The aim is to find, among 9 crystals that contain scandium, one with a volume per atom of 10.11 Å³, give or take 0.40 Å³. Candidates are calculated one by one with r2SCAN in VASP.

Here is the mean atomic mass of every candidate, which is known beforehand.

| candidate | structure | mean atomic mass (u) |
|---|---|---|
| Sc5Ga3 | P6_3/mcm | 54 |
| ScTaZnAs | Pmmn | 92 |
| ScGaIn2N4 | Pm | 50 |
| Sc3GaN4 | C2/c | 33 |
| ScSb | rock salt | 83 |
| Sc2InN3 | Immm | 41 |
| Sc2ZnS4 | spinel | 41 |
| ScAlBN3 | P-3m1 | 21 |
| Sc2BN3 | P3m1 | 24 |

In earlier results for crystals that contain scandium, a larger volume per atom mostly came with a higher mean atomic mass, so the mean atomic mass serves as a guide. The first candidate is ScTaZnAs, with a volume per atom of 18.66 Å³. Above target. Next is Sc5Ga3, chosen for its lower mean atomic mass (54 u), and it gives 21.06 Å³. The value for Sc5Ga3 drifted away from the target despite its mean atomic mass. So mean atomic mass is not all that matters, and the search carries on. We are above the target, so the next crystal should have a lower mean atomic mass. ScAlBN3 fits, with 21 u, and gives 10.33 Å³. This is the crystal we were looking for, found after three runs.